The question here is which of 9 crystals that contain sulfur has a minimum direct gap of 1.514 eV, within 0.050 eV. I calculated the minimum direct gap for one candidate at a time with PBE in Elk. I took the structures from an earlier relaxation with rev-vdW-DF2.

The mean atomic mass of each candidate is already known and is listed below.

```
candidate         mean atomic mass (u)
PtSO (P3m1)                         81
PtS2 (CdI2 type)                    86
ZrSO (P3m1)                         46
Pb4Se3S (Pmm2)                     137
Ge4Se3S (Pm)                        70
WS2 (P6_3/mmc)                      83
Sn4Se3S (Pm)                        93
GeBi3SbS7 (P3m1)                    87
WMoS4 (P-6m2)                       68
```

Earlier results show a tendency among crystals that contain sulfur: a higher mean atomic mass mostly goes with a smaller minimum direct gap. This served as a guide for the choice.

1. A first calculation for Ge4Se3S gave 0.991 eV.
2. As the result was below the target, the next candidate needed a lower mean atomic mass. ZrSO, with 46 u, gave 2.135 eV.
3. I estimated the required mean atomic mass at about 59 u with a straight line through the last two points. WMoS4, at 68 u, was the closest match left and gave 1.505 eV.

With this result inside the tolerance, this crystal is the one sought, found after three runs.